The question is which pressure brings the lattice parameter c of ScAl3N4 (P3m1) to 10.27 Å within 0.02 Å. I calculate this with PBEsol in CP2K. Only the settings 0, 4, 8 and 16 GPa can be calculated here.

The first run, at 16 GPa, gives 9.96 Å.

The value so far is too low. Since pressure usually shortens the lattice parameters, I moved to 8 GPa, which gave 10.11 Å.

A linear estimate from the last two runs puts the target near -0.5 GPa, so I run at 0 GPa, the closest available setting. It gives 10.27 Å.

That is close enough to the target of 10.27 Å, and the search ends here.